The question for this entry: at which biaxial strain in the (001) plane does the mean nearest-neighbour distance of LaAlO3 (cubic perovskite) reach 2.048 Å, within 0.001 Å? We answer it with PET-OMat-S calculations in UPET 0.3.1. Only -1, 0, +1 and +2 % are available as settings for a run.

At 0 % the result is 2.063 Å. The current result is too high. It helps to recall that stretching a crystal usually moves its atoms apart. Following that, we moved to -1 %, with a result of 2.049 Å. The result lies within the tolerance, and we stop the search at this point.